Pressure as a control of the Fermi velocity in TiN (rock salt)

We determine the pressure at which the Fermi velocity of TiN (rock salt) reaches 7.104 ×10⁵ m/s, within 0.008 ×10⁵ m/s, using PBE calculations in CP2K. Calculations are available only at 0, 1.5, 3, 4.5 and 6 GPa.

Starting at 0 GPa, we obtain 6.982 ×10⁵ m/s. Because the first run, at the end of the range, produced a value below the target, the search continued on the only side left. The run at 3 GPa gave 7.065 ×10⁵ m/s. A straight line through the two most recent points meets the target near 4.4 GPa. The run at 4.5 GPa, the nearest possible setting, yields 7.106 ×10⁵ m/s. This value falls within the tolerance, and no further runs are needed.